### Selection by ionisation energy from sheets that contain tungsten

Which of 9 sheets that contain tungsten has an ionisation energy of 4.96 eV, within 0.03 eV? Ionisation energy is calculated for one candidate at a time with r2SCAN+D3(BJ) in GPAW.

For each candidate, the mean nearest-neighbour distance from earlier calculations is listed below.

| candidate | form | mean nearest-neighbour distance (Å) |
|---|---|---|
| WMoSe4 | single layer | 2.526 |
| WMoTe4 | single layer | 2.733 |
| WMoTe2S2 | 2 layers | 2.510 |
| W2Se3S | single layer | 2.467 |
| WS2 | single layer | 2.406 |
| WSeS | single layer | 2.450 |
| W2TeS3 | 2 layers | 2.452 |
| WSe2 | 2 layers | 2.529 |
| WTeSe | single layer | 2.600 |

Among sheets that contain tungsten, a larger mean nearest-neighbour distance has mostly gone with a lower ionisation energy in earlier results, and the search uses this.

WS2 is calculated first. Result: 5.94 eV.

Too high. Next candidate with a larger mean nearest-neighbour distance: WTeSe (2.600 Å), result 5.00 eV.

The result exceeds the target. The next choice, WMoTe4, has a larger mean nearest-neighbour distance of 2.733 Å and gives 4.95 eV.

Search complete: this crystal meets 4.96 eV.